### Finding the share of Ge replaced by Si that gives BaZrAl4Ge4 (P2/m) a chosen density

At which share of Ge replaced by Si does the density of BaZrAl4Ge4 (P2/m) reach 4.807 g/cm³, within 0.060 g/cm³? Calculations with vdW-DF-C09 in SIESTA answer this. Only the settings 0, 25, 50, 75 and 100 % are available for runs.

The result of the first run, at 25 %, is 4.511 g/cm³. The value is too low, but one run alone does not show the direction. A run at 75 % follows and gives 3.901 g/cm³.

The last two results, joined by a straight line, reach the target at about 1 %. A run at 0 %, the nearest setting, gives 4.812 g/cm³. The result lies within the tolerance, and the search stops here.